Calculations with PBE+D3(BJ) in CP2K were used to determine at which thickness of a film with (11-20) faces the band gap of MgZn2O3 (P3m1) comes to 1.960 eV, within 0.020 eV. The calculations start from structures that had already been relaxed with PBEsol. Runs are available at 4.8, 6.5, 8.1 and 9.7 Å and at no other settings, which means the setting in question can only be one of these.

The initial run is made at 6.5 Å and gives 1.863 eV.
Since the value is too low and one run cannot indicate the direction, a second calculation is carried out at 8.1 Å, with a result of 1.708 eV.
That step led in the wrong direction, and a run on the opposite side, at 4.8 Å, yields 1.966 eV.
The result is within the tolerance of the target, which concludes the search.